At which thickness of a film with (110) faces does the ionisation energy of NbN (I4_1md) reach 2.872 eV, within 0.005 eV? I answer this with r2SCAN calculations in VASP. I can only run the calculations at 5.1, 9.3, 13.4 and 17.5 Å, so the answer must be picked from these settings.

I start at 9.3 Å and get 2.962 eV.

This is too high, and one run does not tell me which way to go. So I make a second run at 17.5 Å, which gives 2.873 eV.

That is close enough to 2.872 eV, and the search ends.